This search looks for the biaxial strain in the (001) plane at which Cu2AuSn3 (Cm) has a strain normal to the plane of -0.83 %, within 0.20 %. Each run uses r2SCAN+D3(BJ) in the unnamed code. Runs are available only at -1.5, -0.75, +0.75 and +1.5 %.

The first run, at +1.5 %, gives -1.40 %. The last result was too low. The next setting was chosen on the side indicated by a known effect. That effect is that a crystal that is stretched in a plane usually gets thinner across it. With -0.75 %, the value is 0.84 %. A linear estimate from the last two runs puts the target near +0.93 %. The closest setting is +0.75 %, which gives -0.73 %. The target of -0.83 % is reached within the tolerance. The search ends here after three runs.

Each run described above appears in the table below. The order is the order of computation.

| strain (%) | normal strain (%) |
|---|---|
| 1.5 | -1.40 |
| -0.75 | 0.84 |
| 0.75 | -0.73 |